Starting from 11 crystals that contain gallium, candidates were calculated one by one with PBEsol in Quantum ESPRESSO to find one with a band gap of 4.85 eV, within 0.10 eV. For each candidate, the volume per atom from earlier calculations is given here.

<table>
<tr><th>candidate</th><th>structure</th><th>volume per atom (Å³)</th></tr>
<tr><td>Ga6Sb5P</td><td>Pmm2</td><td>26.9</td></tr>
<tr><td>Nb6GaPb</td><td>Pm-3</td><td>17.7</td></tr>
<tr><td>YSc2GaN4</td><td>R-3m</td><td>11.5</td></tr>
<tr><td>Ga5InSb5N</td><td>Pmm2</td><td>25.8</td></tr>
<tr><td>AlGa5As3P3</td><td>Pmm2</td><td>21.4</td></tr>
<tr><td>YAl3Ga2N6</td><td>P3m1</td><td>11.9</td></tr>
<tr><td>Ga3P2N</td><td>Imm2</td><td>16.8</td></tr>
<tr><td>Ga5InN6</td><td>P3m1</td><td>12.0</td></tr>
<tr><td>ZnAl3GaCdO8</td><td>R3m</td><td>10.3</td></tr>
<tr><td>Y4GaSb</td><td>R-3m</td><td>28.6</td></tr>
<tr><td>Al3GaO6</td><td>R32</td><td>8.9</td></tr>
</table>

Candidates were chosen using a trend seen in earlier results for crystals that contain gallium, where a larger volume per atom mostly came with a smaller band gap.

First, Nb6GaPb was calculated, giving 0.00 eV. The result was below the target, and the next candidate was chosen with a smaller volume per atom. This was Al3GaO6 (8.9 Å³), which gave 4.84 eV. This crystal satisfied the target within the tolerance, and no further candidates were checked.